### The lattice parameter a of Sr2HgSn (I4/mmm) as a function of share of Sr replaced by Ca: locating a target value

Using PBE in the unnamed plane-wave code, we search for the share of Sr replaced by Ca at which the lattice parameter a of Sr2HgSn (I4/mmm) equals 5.7480 Å, give or take 0.0100 Å. Calculations are available only at 0, 25, 50, 75 and 100 %, so the answer has to be one of these settings.

At 75 %, the starting point, the result is 5.5343 Å. The result lies below the target, and the direction is not yet known, so we add a run at 50 %. It gives 5.6088 Å. From a straight line through the two latest points, the target should lie at roughly 3 %. A run at 0 %, the nearest setting to this, yields 5.7469 Å. This lies within the tolerance, so 5.7480 Å counts as reached after three runs in total.